Our goal is to find, among 12 crystals of four elements, a crystal with a band gap of 1.6 eV, to within 0.2 eV. The band gap is calculated with HSEsol in VASP, one candidate at a time. One thing to keep in mind is that the structures were relaxed with PBEsol before these calculations were done. For every candidate we already know the mean atomic mass, listed below.

```
candidate            mean atomic mass (u)
Sc2GaBiO6 (Cm)                         46
Sr2HfTiO6 (Pmm2)                       50
KLaTiO4 (I4mm)                         41
Y3BiS2O4 (Amm2)                        60
Hf3Ti2CrN6 (Pm)                        64
Hf2Ni2GeSn (P-4m2)                    111
HfSiGeO6 (P2)                          42
Mg2HgTe2Se (P3m1)                      97
BaSn2PbSe6 (P4/mmm)                   106
Zr2HfTiS8 (Amm2)                       55
AlIn2AsP2 (P3m1)                       66
ZnHgTeSe (P3m1)                       118
```

For crystals of four elements, earlier results suggest that a higher mean atomic mass mostly goes with a smaller band gap. That tells us which candidate to try.

The first candidate is ZnHgTeSe, which gives 0.5 eV.

This is below the target. The next crystal is BaSn2PbSe6, whose mean atomic mass of 106 u is lower. It gives 0.0 eV.

BaSn2PbSe6 doesn't follow the rule of thumb, since its result lies further from the target. So there is more to it than the mean atomic mass. With the value below the target, Mg2HgTe2Se is tried next for its lower mean atomic mass of 97 u. The result is 1.3 eV.

As the result falls short of the target, AlIn2AsP2, with a lower mean atomic mass of 66 u, is calculated next and gives 1.4 eV.

This is the crystal we were looking for, so the search ends here.